A mean nearest-neighbour distance of 2.53 Å, within 0.03 Å, is to be found among 12 crystals that contain yttrium. Calculations with PBEsol in VASP are carried out for one candidate at a time.

Values of the mean atomic mass, known beforehand for every candidate, are collected in the following table.

```
candidate           mean atomic mass (u)
Y2Sc2AlN5 (R3m)                    36.47
YInMoGeS8 (I-4m2)                  52.40
YZnPO (R-3m)                       50.31
YAl6GaN8 (Pm)                      27.04
Y2Sc4AlGaN8 (P1)                   35.40
YSc2N3 (Immm)                      36.81
Y4MgP4O (P-43m)                    51.98
Y2Si2O7 (P2_1/c)                   31.45
LuYN2 (P-3m1)                      72.97
Y4MnFe3Si4 (P-4m2)                 57.54
YPt2Si2 (P4/nmm)                  107.05
Y2VAsO8 (I-4m2)                    35.97
```

In earlier results for crystals that contain yttrium, the mean nearest-neighbour distance mostly rises with the mean atomic mass, a higher mean atomic mass going with a larger mean nearest-neighbour distance. This trend guides the selection.

The calculation is first performed for Y2Si2O7, yielding a mean nearest-neighbour distance of 1.75 Å. Since the value falls short of the target, a candidate with a higher mean atomic mass is chosen, namely YPt2Si2 (107.05 u). The calculation yields 2.55 Å. This crystal is therefore the one that was sought, and the search ends.